The question is at which share of F replaced by H the volume per atom of HfTeF2 (P4/mmm) comes to 23.132 Å³, within 0.100 Å³. It is settled by PBE calculations run in CP2K. The settings open to us are limited to 0, 25, 50, 75 and 100 %.

At 100 % the result is 21.017 Å³. Since the first run was at the end of the range and already came out too low, the search can move in one direction only. 50 % gives 22.438 Å³. The last two runs give a linear estimate of about 26 %. Nearest available: 25 %, with 23.197 Å³. Target reached within the tolerance after three runs, so no further runs are needed.